Our task is to find a crystal. It should have a Debye temperature of 723 K, within 10 K. The candidates are 14 crystals of space group I-4, and we calculate them one by one with MACE-MPA-0+D3(BJ) in MACE 0.3.16.

The mean atomic mass does not need to be calculated. The table below gives it for every candidate.

| candidate | mean atomic mass (u) |
|---|---|
| Sr2SiGeN4 | 41 |
| Mg2SiGeN4 | 26 |
| Ca2SiGeN4 | 30 |
| SnCO4 | 32 |
| Ba2SiGeN4 | 54 |
| LuTaSi2O8 | 45 |
| Al4As2PN | 38 |
| Al4GaAs5 | 55 |
| BaSrTiSnO6 | 49 |
| HfGe2SnO8 | 48 |
| CsLaAu4O8 | 85 |
| Cd2SiGeN4 | 48 |
| CdCu2GeTe4 | 103 |
| Al4InSb4P | 74 |

Earlier work on crystals of space group I-4 gives us a hint. If the mean atomic mass is higher, the Debye temperature is mostly lower. We follow this hint when choosing.

1. The first candidate is SnCO4. Its Debye temperature comes out as 251 K.
2. The result is below what we want. We turn to Mg2SiGeN4, which has a lower mean atomic mass of 26 u. Its calculation gives 723 K.

So this crystal matches the target of 723 K. We can stop the search now.